## Finding the strain along [0001] under uniaxial stress that gives TiCo2 (P6_3/mmc) the required density

The question is at which strain along [0001] under uniaxial stress the density of TiCo2 (P6_3/mmc) reaches 7.45 g/cm³, within 0.01 g/cm³. We answer it with SevenNet-l3i5 calculations in SevenNet. For this question, the choice is limited to -2, -1, 0, +1 and +2 %, since those are the only settings at which runs are possible.

At 0 %, the result is 7.48 g/cm³.

At this point the result is too high. It is known that stretching a crystal usually lowers its density. Following that, the next run uses +1 %, and the value there is 7.45 g/cm³. This is acceptably close to the target of 7.45 g/cm³, so the search is complete.